The aim was a band gap of 1.409 eV for Ga2InN3 (Cm), with a tolerance of 0.050 eV, reached by varying the share of Ga replaced by Al. All runs were done in VASP at the PBE level. Runs were available for 0, 25, 50, 75 and 100 %, and only for these.

Starting at 0 %, the calculation returned 0.660 eV.
The value from the first run was too low. That run had used an extreme setting, so all remaining settings lay on one side of it, and 50 % came next, giving 1.196 eV.
Taking a straight line through the previous two runs, the target lay at about 70 %. 75 % was the nearest setting available and gave 1.395 eV.
The search ended here, since the result was within the tolerance.